Among 10 crystals that contain cadmium, we search for a band gap of 2.19 eV, with a tolerance of 0.04 eV. The band gap is calculated for one candidate after another, with G0W0@r2SCAN in VASP. The relaxation of the structures was done beforehand, with PBEsol. The table below gives the known mean atomic mass of every candidate.

\begin{tabular}{lrr}
\hline
candidate & structure & mean atomic mass (u) \\
\hline
CdS & wurtzite & 72.2 \\
ZnBe3Cd2Te3Se3 & P31m & 78.1 \\
CdPb3Te2Se2 & R3m & 143.4 \\
BeCdTeSe & P3m1 & 82.0 \\
Mg2Zn3CdS6 & P31m & 45.8 \\
Zn2Be3CdTe3Se3 & P31m & 74.2 \\
MgZn3Cd2S6 & P31m & 53.1 \\
MgCdTeSe & P3m1 & 85.8 \\
Be2Cd3Se4S & I-4m2 & 70.3 \\
CdZnS2 & P3m1 & 60.5 \\
\hline
\end{tabular}

I used a trend from earlier results for crystals that contain cadmium. In these, a higher mean atomic mass mostly comes with a smaller band gap.

Our first candidate is Zn2Be3CdTe3Se3, with a calculated band gap of 2.70 eV. The result is above the target. The next candidate should have a higher mean atomic mass. We choose MgCdTeSe, at 85.8 u. It gives 2.21 eV. This is within the tolerance of the target. So this is the crystal we were looking for.